We want the biaxial strain in the (110) plane at which GaNi (CsCl type) has a mean nearest-neighbour distance of 2.454 Å, with a tolerance of 0.004 Å. Each run is a revTPSS calculation in VASP. For this question, the set of allowed settings is fixed: -3, -2, -1 and 0 %.

At 0 %, the first run gives 2.481 Å.

The next run uses -1 % and gives 2.456 Å. This choice follows from two facts: the value so far is too high, and stretching a crystal usually moves its atoms apart. With 2.456 Å at -1 %, the target of 2.454 Å is met.